## Adjusting the biaxial strain in the (100) plane to reach a target density in TiTaRu2 (P4/mmm)

Our goal is a density of 12.101 g/cm³ for TiTaRu2 (P4/mmm), within 0.030 g/cm³, and the setting we can change is the biaxial strain in the (100) plane. We find it by running PBEsol calculations in VASP. Only the following settings are open to us for calculations: -3, -1.5, 0, +1.5 and +3 %. Any answer must come from one of these.

The search starts at -1.5 %, where the result is 12.245 g/cm³. Let us use what we know from physics. The current value is too high, and stretching a crystal usually lowers its density. That points us toward 0 %, and the calculation gives 12.117 g/cm³. That result lies within the tolerance, and we can stop here. The search took two runs.